Finding the pressure that gives CdSnSeS (P4/mmm) the wanted volume per atom

The aim here is to find the pressure at which CdSnSeS (P4/mmm) has a volume per atom of 23.963 Å³, within 0.070 Å³. The calculations use SevenNet-0 in SevenNet. Keep in mind that results exist only at 0, 1, 2, 3 and 4 GPa.

At 4 GPa, the first result is 22.855 Å³.

So far the result is too low. We know that pressure lowers the volume per atom, so the search moves to 2 GPa. That run gives 23.547 Å³.

The last two points, joined by a straight line, hit the target at about 0.8 GPa. At 1 GPa, the nearest setting on offer, the result is 23.926 Å³.

That is within the tolerance, so the search stops here.

The table below lists every run from the text above, from first to last.

| pressure (GPa) | volume per atom (Å³) |
|---|---|
| 4 | 22.855 |
| 2 | 23.547 |
| 1 | 23.926 |